The question is which of 13 crystals that contain calcium reaches a transverse speed of sound of 1.9 km/s, within 0.1 km/s. We answer it by calculating one candidate after the other with SevenNet-l3i5 in SevenNet.

Earlier calculations give the following values of volume per atom for the candidates.

```
candidate      structure  volume per atom (Å³)
Ca4TeCI2            C2/m                 30.41
CaCdGeP2          P6_3mc                 23.86
SrCaZr2O6           Pmm2                 14.87
CaHfSO2           P4/mmm                 17.21
Ca2ZrTiO6           C2/m                 12.52
Ca3La3Pb2           R-3m                 33.30
Ca2Hf4ZnSnO12       Immm                 12.90
Ca2MgTeO6          Fm-3m                 12.26
SrCa2P2            P-3m1                 28.78
CaIrS2O             Cmcm                 16.91
CaLiAlAu           F-43m                 18.99
Ca4Zr4S11O            P1                 21.84
BaCaHf2O6             Pm                 14.48
```

Among crystals that contain calcium, a larger volume per atom has mostly gone together with a lower transverse speed of sound in earlier results, and this guides our choice.

Starting with BaCaHf2O6, we obtain 2.3 km/s. This is too high, so we turn to a crystal with a larger volume per atom: CaHfSO2, whose volume per atom is 17.21 Å³. It gives 3.4 km/s. The result for CaHfSO2 moved away from the target, against the rule of thumb, so the volume per atom is not all that counts. We continue the search. Since we are above the target, we choose a crystal with a larger volume per atom. SrCa2P2, at 28.78 Å³, gives 2.8 km/s. The value lies above the target. Moving to a larger volume per atom, we calculate Ca3La3Pb2, whose volume per atom is 33.30 Å³, and get 1.5 km/s. The last two results, joined by a straight line, reach the target at a volume per atom of roughly 31.91 Å³. Ca4TeCI2, with 30.41 Å³, is the nearest candidate left, and its result is 1.9 km/s. The search is finished, since this crystal comes close enough to 1.9 km/s. It took five runs.